Goal: a lattice parameter c of 19.1524 Å for NaScNCl (R3m), within 0.0800 Å, by tuning the share of Na replaced by Li. Calculations: PBEsol in SIESTA. My runs have to be done at one of 0, 33.3, 66.7 and 100 %.

The first run, at 100 %, gives 17.5520 Å. My starting point was already at the end of the range, and the result there was too low. That leaves only one direction to go, so the next run was 33.3 %, which gave 18.9083 Å. Still short of the target after a step the right way. I tried 0 %, further on: 19.1380 Å. Close enough to 19.1524 Å. Search done.